At which share of Sn replaced by Si does the band gap of SnS2 (I-42d) come to 2.233 eV? We accept results within 0.010 eV. The calculations use PBE in GPAW 26.7.0. Only the following settings are possible for the runs: 0, 25, 50, 75 and 100 %.

The first result, at 0 %, is 1.898 eV. The search started at one end of the range, and the result was too low. That leaves only the settings on one side. I chose 50 % for the next run. The result was 2.232 eV. This result is within the tolerance. The search took two runs in total.